Using UPET 0.3.1 at the PET-MAD-S 1.6 level, we searched for the biaxial strain in the (100) plane giving Zr2CN (P4/mmm) a mean nearest-neighbour distance of 2.336 Å, within 0.003 Å. The settings open to us are limited to -1.5, 0, +1.5 and +3 %.

A first calculation at +3 % yields 2.345 Å.

So far the result is too high, and stretching a crystal usually moves its atoms apart. That points to +1.5 %, which gives 2.336 Å. This is close enough to 2.336 Å, and the search ends after two runs.